Search among crystals of two elements for a given cohesive energy

This search looks for a cohesive energy of 1.6 eV/atom, within 0.1 eV/atom, among 14 crystals of two elements. Each candidate is calculated in turn, using Hartree-Fock in VASP. Structure relaxation was done with r2SCAN prior to the calculations listed here. The mean atomic mass is already known for each candidate:

| candidate | structure | mean atomic mass (u) |
|---|---|---|
| CN | Pnnm | 13.0 |
| GaSb | zinc blende | 95.7 |
| AlP | wurtzite | 29.0 |
| AlN | zinc blende | 20.5 |
| TeO3 | R-3c | 43.9 |
| CaF2 | fluorite | 26.0 |
| BaO | NiAs type | 76.7 |
| MgC2 | C2/m | 16.1 |
| AlN | wurtzite | 20.5 |
| GaN | wurtzite | 41.9 |
| ZnTe | zinc blende | 96.5 |
| MgO | wurtzite | 20.2 |
| SeO3 | R-3c | 31.7 |
| CaSe | zinc blende | 59.5 |

Earlier results for crystals of two elements show that those with a higher mean atomic mass mostly have a lower cohesive energy. This guides the choice.

First candidate: CN. Result: 3.3 eV/atom. The result is above the target. Next is TeO3, whose mean atomic mass is higher, at 43.9 u. It gives 1.1 eV/atom. A straight line through the last two results points to a mean atomic mass of about 36.9 u. So GaN, with 41.9 u, is next. This gives 2.5 eV/atom. After three runs, the search stopped without a hit. The expected range for the mean atomic mass is 41.9 u to 43.9 u. This follows from the results and the rule used to pick candidates. No untried candidate is inside this range. The best result was 1.1 eV/atom, for TeO3.